This search covers 9 crystals that contain tantalum. The goal is a volume per atom of 10.3 Å³, within 0.2 Å³. Each candidate is calculated in turn with PBE in GPAW 26.7.0.

The mean atomic masses of all candidates are known in advance. They are shown below.

| candidate | structure | mean atomic mass (u) |
|---|---|---|
| TaNbN2 | P4/mmm | 75.47 |
| Ta2NbSi4Ge2 | C2 | 79.16 |
| TaSiGe | Fdd2 | 93.89 |
| TaGe2 | I4/mmm | 108.74 |
| TaWMo2P4 | Cm | 85.07 |
| TiTaWN3 | Cm | 75.78 |
| Ta8C5 | R-3m | 115.97 |
| TaNbW2 | P4/mmm | 160.38 |
| Ti2TaNbN4 | P2/m | 53.20 |

The choice of candidate relies on earlier results for crystals that contain tantalum. In those results, the volume per atom is mostly larger where the mean atomic mass is higher.

The first crystal tried is TaWMo2P4, with a volume per atom of 14.9 Å³. The last result is too high. A lower mean atomic mass should help, so Ti2TaNbN4 (53.20 u) is calculated. It gives 10.2 Å³. The result is within the tolerance of the target. This crystal is the answer, found after two runs.